# Adjusting strain along [1-100] under uniaxial stress to reach a chosen minimum direct gap in MoS2 (R3m)

The question is at which strain along [1-100] under uniaxial stress the minimum direct gap of MoS2 (R3m) comes to 1.64 eV, within 0.01 eV. The runs use rVV10 in the unnamed code. The choice of setting is limited to -2, -1, 0, +1 and +2 %.

The search starts at 0 %. The result is 1.61 eV. The value is too low. One run does not show the direction. A second run at -2 % gives 1.67 eV. The last two runs define a straight line. It meets the target near -1.0 %. The closest setting is -1 %, which gives 1.64 eV. This is within the tolerance. The search ends.